# Screening films with (11-20) faces that contain nitrogen for a chosen ionisation energy

Our goal is a crystal with an ionisation energy of 4.74 eV, allowing 0.08 eV either way. There are 9 films with (11-20) faces that contain nitrogen to choose from, and each calculation, done with PBE in Quantum ESPRESSO 7.5, covers one of them. From earlier calculations we already know the mean nearest-neighbour distance of every candidate:

| candidate | crystal structure | film | mean nearest-neighbour distance (Å) |
|---|---|---|---|
| SrZn2N2(11-20) | P-3m1 | 7.1 Å | 2.1473 |
| Al2GaInN4(11-20) | P3m1 | 6.5 Å | 1.8844 |
| GaAlN2(11-20) | P3m1 | 7.9 Å | 1.8732 |
| Sr2N(11-20) | R-3m | 7.7 Å | 2.3836 |
| YScInN3(11-20) | P3m1 | 8.4 Å | 2.1912 |
| YInN2(11-20) | R-3m | 6.9 Å | 2.2202 |
| HfAlN2F(11-20) | P-6m2 | 6.6 Å | 1.8391 |
| HgGeAsN(11-20) | P3m1 | 5.8 Å | 2.0583 |
| CdGeN2(11-20) | R3m | 5.0 Å | 1.9051 |

To choose the next candidate, we use a trend from earlier results for films with (11-20) faces that contain nitrogen: where the mean nearest-neighbour distance is larger, the ionisation energy is mostly lower.

1. Starting with SrZn2N2(11-20), we get 3.46 eV.
2. Since the result is too low, Al2GaInN4(11-20) comes next. Its mean nearest-neighbour distance of 1.8844 Å is smaller. The calculation gives 5.50 eV.
3. That's above the target. Next is HgGeAsN(11-20), whose mean nearest-neighbour distance is larger at 2.0583 Å, and it gives 4.79 eV.

That matches the target of 4.74 eV, so the search ends with this crystal.